## Identifying one of the crystals that contain arsenic with a specified band gap

This entry records a search among 11 crystals that contain arsenic for one with a band gap of 2.182 eV, to within 0.100 eV. Candidates are calculated one after another using HSE06@PBE in GPAW. The crystal structures were relaxed beforehand with PBE.

The mean atomic mass of each candidate, known beforehand, is given in the table below.

| candidate | mean atomic mass (u) |
|---|---|
| Sb2AsPO10 (C2) | 36.4 |
| AlAsO3 (R3m) | 30.0 |
| Al8As7P (Cm) | 48.2 |
| Sr3CaLiGaAs4 (Cm) | 67.9 |
| LiAsSe2 (Cc) | 60.0 |
| BaMg2As2 (P-3m1) | 67.2 |
| Ga4SbAs4P (Cm) | 73.1 |
| CsBa2AsBr2 (P-6m2) | 107.0 |
| Sr3BAsO3 (P6_3/mmc) | 49.6 |
| ZrAsPS6 (Pm) | 43.3 |
| Ca6SbAsN2 (Fm-3m) | 46.5 |

Previous results for crystals that contain arsenic point to an opposing tendency, namely that a higher mean atomic mass mostly accompanies a smaller band gap. This informs the choice. The search began with AlAsO3. Its band gap came out as 5.473 eV. Too high. Following the rule of thumb, Sr3CaLiGaAs4 was chosen next for its higher mean atomic mass of 67.9 u, and it gave 0.682 eV. The straight line through the two latest results met the target at a mean atomic mass of about 56.0 u, and LiAsSe2, at 60.0 u, was the nearest candidate left. It gave 1.111 eV. A linear estimate from the last two results placed the target at a mean atomic mass of about 40.3 u. The nearest candidate left was ZrAsPS6 (43.3 u), which gave 2.212 eV. The result matches the target of 2.182 eV, so this is the crystal that was looked for. The search took four runs.